**Searching crystals of space group P3m1 for a given net spin moment per atom**

Which of 14 crystals of space group P3m1 has a net spin moment per atom of 0.953 μB, within 0.060 μB? I calculate the net spin moment per atom with PBE in SIESTA 5.4.2, one candidate at a time.

Earlier calculations give the density of states near the Fermi level of each candidate, listed in the table below.

```
candidate  DOS within 0.2 eV of the Fermi level (states/eV per atom)
ZnCuO2                                                           0.7
TiVCrN3                                                          0.5
CoCuPt                                                           1.0
Co3Ni2Ru                                                         1.1
Ti2Mo2CN3                                                        0.5
Ni2PBr                                                           1.0
FeCoPd                                                           1.1
Fe2NiPt                                                          1.0
Co3Ag2Ru                                                         1.0
AlCoNi                                                           1.0
Co3Ir2Ru                                                         1.0
CrRuN2                                                           0.4
CoNiCu2                                                          0.9
CoPtAsI                                                          0.6
```

For crystals of space group P3m1, earlier results suggest that the net spin moment per atom is mostly larger where the density of states near the Fermi level is higher. I let this guide the search. I begin the search with Co3Ag2Ru and obtain a net spin moment per atom of 0.803 μB. The result lies below the target. Next I take Co3Ni2Ru, with a higher density of states near the Fermi level of 1.1 states/eV per atom, and obtain 0.948 μB. So this is the crystal the search was after, and I stop here.